Among 8 films with (110) faces, which one reaches an electron affinity of 4.06 eV within 0.06 eV? The electron affinity is calculated for a single candidate at a time, using RPBE+D3 in GPAW. The calculations start from structures that had already been relaxed with PBEsol.

The table below gives the band gap for each candidate, as obtained in earlier calculations.

| candidate | crystal structure | film | band gap (eV) |
|---|---|---|---|
| AlSb(110) | zinc blende | 17.4 Å | 0.678 |
| MgO(110) | rock salt | 7.4 Å | 1.959 |
| Rb3I2Br(110) | P4/mmm | 9.1 Å | 3.388 |
| SiO2(110) | I-42d | 5.3 Å | 4.465 |
| In2SbP(110) | – | 8 Å, Sb at the surface | 0.574 |
| InP(110) | – | 8 Å, P at the surface | 1.397 |
| InAs(110) | zinc blende | 10.8 Å | 0.752 |
| BaTe(110) | rock salt | 19.7 Å | 1.347 |

To choose the next candidate, we rely on a trend seen in earlier results for films with (110) faces: a larger band gap mostly comes with a smaller electron affinity. The first candidate is InP(110), and its electron affinity comes out as 3.76 eV. The result is below the target, so we pick a crystal with a smaller band gap. InAs(110), at 0.752 eV, gives 4.02 eV. This is the crystal we were looking for, and the search ends here.